# A screen of crystals that contain bromine for a chosen formation energy

Among 12 crystals that contain bromine, we searched for one with a formation energy of -1.4786 eV/atom, within 0.0500 eV/atom, calculating the formation energy with PET-OMAD-S in UPET 0.3.1 for one candidate at a time.

Values of the mean nearest-neighbour distance from earlier calculations were available for all candidates and are given below.

| candidate | mean nearest-neighbour distance (Å) |
|---|---|
| Na2PbPBr (Cmmm) | 2.8305 |
| Rb2AgBiBr6 (P4/mmm) | 2.9435 |
| TlPbBr3 (I4/mcm) | 3.0450 |
| Ga4Br7 (R-3m) | 2.5507 |
| Rb3I2Br (P4/mmm) | 3.6725 |
| CdBiS2Br (C2/m) | 2.6355 |
| Cu2AsBr (P3m1) | 2.3291 |
| K6BrCl5 (Cmmm) | 3.2443 |
| Cs2Cd2Br5Cl (I4/mmm) | 2.9208 |
| CuAg3Br4 (Pm-3m) | 2.7961 |
| CsPbIBr2 (P4/mmm) | 3.2175 |
| KAg3Br4 (Pm-3m) | 2.9296 |

Previous results on crystals that contain bromine showed the mean nearest-neighbour distance and the formation energy mostly moving in opposite directions, those with a larger mean nearest-neighbour distance having a lower formation energy. This guided the search.

First, 0.0168 eV/atom was obtained for Cu2AsBr. This result was too high, so a crystal with a larger mean nearest-neighbour distance was taken next: CsPbIBr2, with 3.2175 Å, gave -1.2980 eV/atom. The last two results, joined by a straight line, pointed to a mean nearest-neighbour distance of about 3.3395 Å. Among those left, K6BrCl5 was closest at 3.2443 Å, and it gave -1.9061 eV/atom. The search terminated after three runs without identifying the wanted crystal. Its mean nearest-neighbour distance was constrained by the results and the guiding rule to lie between 3.2175 Å and 3.2443 Å, yet the untried candidates all lay outside this range. The result closest to it was -1.2980 eV/atom, obtained for CsPbIBr2.